Goal: which of 12 films that contain magnesium has a surface energy of 0.24 J/m², within 0.06 J/m²? Surface energy calculated one candidate at a time, with SevenNet-l3i5 in SevenNet. Known from earlier runs: the mean nearest-neighbour distance of each candidate. See the table.

```
candidate,crystal structure,film,mean nearest-neighbour distance (Å)
MgZnSe2(10-10),P6_3mc,7.1 Å,2.44
Mg2Zn2SeS3(11-20),P3m1,3.9 Å,2.34
Mg2PCl(11-20),P3m1,11.9 Å,2.47
MgSiN2(100),Pna2_1,13.3 Å,1.80
MgCuAs(001),P4/nmm,19.0 Å,2.62
MgZn3O4(010),Cm,4.9 Å,1.92
Mg2Sn(111),antifluorite,15.6 Å,2.92
Mg2SnO4(010),Pbam,4.9 Å,1.93
MgSc2Al(110),Heusler,4.9 Å,2.96
Mg2Sn2As3(11-20),R3m,4.1 Å,2.74
Mg2ZnO3(010),C2/m,4.5 Å,2.03
MgNi(110),CsCl type,8.5 Å,2.59
```

Earlier results on films that contain magnesium: as the mean nearest-neighbour distance rises, the surface energy mostly falls. A larger mean nearest-neighbour distance usually means a lower surface energy. This guides which candidate to try.

Started with Mg2SnO4(010). Got 0.92 J/m². The value is too high. With a larger mean nearest-neighbour distance of 2.44 Å, MgZnSe2(10-10) is next and gives 0.44 J/m². Linear estimate for mean nearest-neighbour distance: 2.65 Å. MgCuAs(001) is closest among those left, with 2.62 Å. Value 0.48 J/m². MgCuAs(001) breaks the trend. Cannot rely on mean nearest-neighbour distance alone. Search goes on. Over target, so larger mean nearest-neighbour distance next. Candidate Mg2Sn2As3(11-20), mean nearest-neighbour distance 2.74 Å. Result: 0.25 J/m². This crystal is the one we wanted. Search done after four runs.